Candidates among crystals of space group Pmc2_1 that contain oxygen for a required bulk modulus

Which of 9 crystals of space group Pmc2_1 that contain oxygen has a bulk modulus of 123.3 GPa, within 3.0 GPa? The bulk modulus is calculated with PET-OMat-S in UPET 0.3.1, one candidate at a time. For each candidate, the volume per atom from earlier calculations is given in the table below.

| candidate | volume per atom (Å³) |
|---|---|
| MgCoO2 | 12.266 |
| MgCuO2 | 12.001 |
| TaSbO5 | 14.145 |
| TiVO4 | 16.797 |
| HfVO4 | 18.617 |
| TiWO5 | 16.796 |
| HfWO5 | 17.780 |
| MnZnO2 | 13.275 |
| LiMnSnO4 | 11.688 |

The choice is guided by earlier results for crystals of space group Pmc2_1 that contain oxygen, in which the bulk modulus is mostly lower where the volume per atom is larger.

The first candidate is HfWO5, and its bulk modulus comes out as 46.0 GPa. The value falls short of the target. Next, MnZnO2 is chosen for its smaller volume per atom (13.275 Å³), and 113.5 GPa is obtained. By a straight line through the last two points, the target lies near a volume per atom of 12.621 Å³. MgCoO2, with 12.266 Å³, comes closest and gives 120.8 GPa. The search is ended here, since this crystal is the one sought. It was found after three runs.